The search for a given elastic constant C11 among crystals that contain indium

Which of 11 crystals that contain indium has an elastic constant C11 of 107.99 GPa, within a tolerance of 9.00 GPa? To answer this, the elastic constant C11 of individual candidates is calculated in turn with AM05 in VASP 6.6.1.

Previous calculations have established the volume per atom of each candidate. The table below presents these values.

```
candidate	volume per atom (Å³)
InN (zinc blende)	15.543
InN (rock salt)	12.541
InIr3 (Cu3Au type)	15.178
ScIn3 (Cu3Au type)	22.143
InGe (zinc blende)	28.954
In2Ir (P4/mmm)	19.950
GaInCu2O4 (P-3m1)	12.344
In4Sb3P (P-43m)	32.422
In2Pt (antifluorite)	21.532
In2Pd (P4/mmm)	20.798
InAu2 (I4/mmm)	18.692
```

Earlier results for crystals that contain indium show that those with a larger volume per atom mostly have a lower elastic constant C11. This tendency guides the choice of candidates here.

For In2Ir, the first crystal considered, the elastic constant C11 comes out as 179.26 GPa. Since the result exceeds the target, the next candidate is chosen with a larger volume per atom. This is In2Pt, with a volume per atom of 21.532 Å³, and its calculation yields 144.74 GPa. The straight line defined by the last two results reaches the target at a volume per atom of approximately 23.216 Å³. The next calculation is therefore made for ScIn3, whose volume per atom of 22.143 Å³ is closest, and gives 102.12 GPa. With this result, the crystal sought has been found, the target of 107.99 GPa having been met after three runs.